Which of 15 films with (110) faces has an ionisation energy of 7.267 eV, within 0.100 eV? The ionisation energy is calculated with PBE in VASP, one candidate at a time.

For each candidate, the band gap from earlier calculations is:

<table>
<tr><th>candidate</th><th>crystal structure</th><th>film</th><th>band gap (eV)</th></tr>
<tr><td>Ge6P2N4O3(110)</td><td>–</td><td>9 Å, P at the surface</td><td>0.53</td></tr>
<tr><td>K3GaP2(110)</td><td>C2/c</td><td>7.3 Å</td><td>1.18</td></tr>
<tr><td>MgHfN2(110)</td><td>I-42d</td><td>5.1 Å</td><td>1.16</td></tr>
<tr><td>Ga2InP3(110)</td><td>Cmc2_1</td><td>7.8 Å</td><td>1.76</td></tr>
<tr><td>BN(110)</td><td>zinc blende</td><td>9.0 Å</td><td>2.30</td></tr>
<tr><td>Ba2YTaO6(110)</td><td>Fm-3m</td><td>6.0 Å</td><td>2.14</td></tr>
<tr><td>LiZnN(110)</td><td>half-Heusler</td><td>7.0 Å</td><td>0.49</td></tr>
<tr><td>GeSe2(110)</td><td>I-42d</td><td>6.4 Å</td><td>1.44</td></tr>
<tr><td>InAs(110)</td><td>zinc blende</td><td>8.8 Å</td><td>0.78</td></tr>
<tr><td>Zn3SO2(110)</td><td>Cmc2_1</td><td>5.2 Å</td><td>1.99</td></tr>
<tr><td>Si7Se2S12(110)</td><td>–</td><td>14 Å, Se at the surface</td><td>2.13</td></tr>
<tr><td>Ca3BN3(110)</td><td>P4/mmm</td><td>7.6 Å</td><td>0.87</td></tr>
<tr><td>V2Cd2O7(110)</td><td>C2/m</td><td>5.5 Å</td><td>2.53</td></tr>
<tr><td>Cs2SnI4Br2(110)</td><td>Imm2</td><td>6.9 Å</td><td>0.91</td></tr>
<tr><td>Sc4InN5(110)</td><td>I4/mmm</td><td>6.8 Å</td><td>1.01</td></tr>
</table>

Within films with (110) faces, earlier results show band gap and ionisation energy mostly rising together, a larger band gap with a higher ionisation energy. This guides the search.

1. The search starts with InAs(110), which gives 4.907 eV.
2. The value lies below the target, so Ga2InP3(110) is chosen for its larger band gap, 1.76 eV. It yields 5.427 eV.
3. The result lies below the target, so V2Cd2O7(110) is tried next, as its band gap is larger (2.53 eV). It gives 7.247 eV.

This meets the target within the tolerance, so the search ends here with this crystal.